I wanted to find the biaxial strain in the (001) plane at which Cr2CoSe4 (C2/m) has a net spin moment per atom of 0.992 μB, give or take 0.004 μB, and used vdW-DF-C09 in SIESTA 5.4.2 to get there. The structures were relaxed beforehand with PBEsol, not with the method used for these values. Runs are only possible at -1.5, 0, +1.5 and +3 %, so I'll stick to those.

First I tried +3 %. That gives 1.005 μB. With the first run placed at one end of the range of settings and its result too high, all remaining candidates lie on a single side. Among them, +1.5 % comes next, and it gives 1.000 μB. Fitting a straight line to the last two points puts the target near −0.9 %, so I ran the closest available setting, −1.5 %, and got 0.888 μB. The results at −1.5 % and +1.5 % are on either side of the target, so I picked 0 % in between and got 0.990 μB. That is within the tolerance, so I stopped there.